Among 10 crystals of four elements, I want one whose band gap is 2.83 eV, within 0.08 eV. I run TASK in VASP 6.6.1, one candidate after another. Structural relaxation was done separately, with PBEsol. The mean atomic mass of each candidate is already known:

| candidate | structure | mean atomic mass (u) |
|---|---|---|
| GaInSbAs | P2 | 95.3 |
| Ca2MgHg3O6 | C2/m | 66.9 |
| MnGaInTe4 | I-4 | 107.1 |
| GaInHgTe4 | I-4 | 127.9 |
| TaZnCdN3 | C2/m | 66.8 |
| Tl2HgSiTe4 | I-42m | 143.5 |
| BaSrTi2O6 | Pmm2 | 41.7 |
| AlGaSbAs | Pmm2 | 73.3 |
| GdBi2ClO4 | P4/mmm | 84.3 |
| Al2GaInP4 | R3m | 45.3 |

Previous results for crystals of four elements link mean atomic mass and band gap. Those with a higher mean atomic mass mostly have a smaller band gap, and I choose on that basis.

First candidate: TaZnCdN3. Result: 1.95 eV. Below target. The next choice is BaSrTi2O6, with a lower mean atomic mass of 41.7 u, giving 2.86 eV. So this is the one, and I stop here.